Goal: among 8 films that contain selenium, find one with an ionisation energy of 6.032 eV, within 0.040 eV. Ionisation energy is calculated one candidate at a time with HISS+SOC in the unnamed code. Structures were relaxed beforehand with HSE06. Earlier calculations supply band gap for all candidates, listed below.

| candidate | crystal structure | film | band gap (eV) |
|---|---|---|---|
| Ag2SnTe2Se(010) | Cmc2_1 | 6.7 Å | 1.749 |
| ScInSe2(11-20) | R3m | 5.7 Å | 1.814 |
| SrAgBiSe3(010) | P2_1/m | 10.4 Å | 1.889 |
| Ag2SnSeS2(100) | Cmc2_1 | 18.3 Å | 1.964 |
| Mg2ZnSe2S(100) | Cmc2_1 | 6.2 Å | 3.913 |
| Bi2SeO6(110) | Ccce | 5.3 Å | 4.590 |
| Zn4CdTeSe4(11-20) | R3m | 6.1 Å | 2.843 |
| GaCdSbSe(11-20) | R3m | 6.5 Å | 1.631 |

Earlier results for films that contain selenium show that a larger band gap mostly comes with a higher ionisation energy. This guides the choice of candidate. Starting with Ag2SnSeS2(100), the ionisation energy comes out as 6.213 eV. This is too high, so a crystal with a smaller band gap comes next: GaCdSbSe(11-20), whose band gap is 1.631 eV. It gives 5.653 eV. Straight-line estimate for band gap: 1.856 eV. Of the remaining crystals, SrAgBiSe3(010) (1.889 eV) comes closest. Result 6.022 eV. Match found after three runs: this is the crystal that was sought.